**Finding the biaxial strain in the (110) plane that gives LiZnN (half-Heusler) a set minimum direct gap**

GPAW calculations with HSE06@PBE guide the search. The target is a minimum direct gap of 1.829 eV for LiZnN (half-Heusler), within 0.010 eV. We vary the biaxial strain in the (110) plane. Before these calculations we relax all structures with PBEsol. Our data set gives results at -0.8, 0, +0.8 and +1.6 % only.

Run one uses 0 % and yields 1.923 eV.

This is above the target. We do not yet know the direction, so a second run at +0.8 % follows. It yields 1.832 eV. This lies within the tolerance of the target, so the search ends.